### Finding a crystal with a specified formation energy among crystals of four elements

We ask which of 12 crystals of four elements has a formation energy of -1.768 eV/atom, within 0.100 eV/atom. We compute the formation energy for one candidate at a time with PBE in CP2K 2026.2. For each candidate, the mean nearest-neighbour distance is known from previous calculations. These values are shown below.

```
candidate   structure  mean nearest-neighbour distance (Å)
AlIn2AsP2        P3m1                                 2.52
KScCuO3          Imm2                                 2.01
Li2ZnAg4Pb       R-3m                                 2.74
CaZnIN            R3m                                 2.53
NbWCN            P3m1                                 2.20
ZnAlCuAs2        Pmmm                                 2.57
In3BAs2P2          Pm                                 2.35
ZrHfMo4N6        P3m1                                 2.20
HfSi2SnO8        Imm2                                 1.82
Al9CuAgIr        P4mm                                 2.75
SrAl2SnO6         R32                                 1.99
MnFeNiPt         Pmmm                                 2.64
```

The choice of candidates follows a trend in earlier results for crystals of four elements. There, a larger mean nearest-neighbour distance mostly comes with a higher formation energy. We compute Al9CuAgIr first and obtain -0.136 eV/atom. The value lies above the target, so we move to a smaller mean nearest-neighbour distance. NbWCN has 2.20 Å and gives -0.648 eV/atom. The result is too high. We therefore pick a crystal with a smaller mean nearest-neighbour distance: HfSi2SnO8, at 1.82 Å. It gives -2.388 eV/atom. A linear estimate from the last two results suggests a mean nearest-neighbour distance near 1.96 Å. The closest remaining candidate is SrAl2SnO6, with 1.99 Å. Its result is -2.376 eV/atom. Since the value is below the target, we try KScCuO3, with a larger mean nearest-neighbour distance of 2.01 Å. This gives -1.753 eV/atom. The search is complete after five runs, as this crystal meets the target within the tolerance.